## InTe (rock salt): setting the transverse strain by strain along [110] under uniaxial stress

Our goal here: a transverse strain of 0.4 % for InTe (rock salt), within 0.1 %, by choosing the right strain along [110] under uniaxial stress. All runs are done with PET-MAD-S 1.6 in UPET. You can pick from -2, -1, +1 and +2 %, and no other settings are possible for the runs.

Our starting point is -2 %, with a result of 0.7 %.

A value that is too high has to be corrected, and because a crystal that is stretched in one direction usually shrinks across it, the correction means going to -1 %. That run gives 0.4 %.

The result lies within the tolerance, which completes the search.